# Finding the share of Hg replaced by Cd at which HgSe (zinc blende) reaches a target volume per atom

This search varies the share of Hg replaced by Cd for HgSe (zinc blende) until its volume per atom comes within 0.05 Å³ of 29.17 Å³. Each run uses WC in SIESTA. Runs are possible only at 0, 25, 50, 75 and 100 %.

The first try uses 75 % and yields 28.61 Å³.

The result falls short of the target. With one run the direction is unknown, so the next run uses 25 %, which gives 29.14 Å³.

This meets the target of 29.17 Å³ within the tolerance, and the search stops.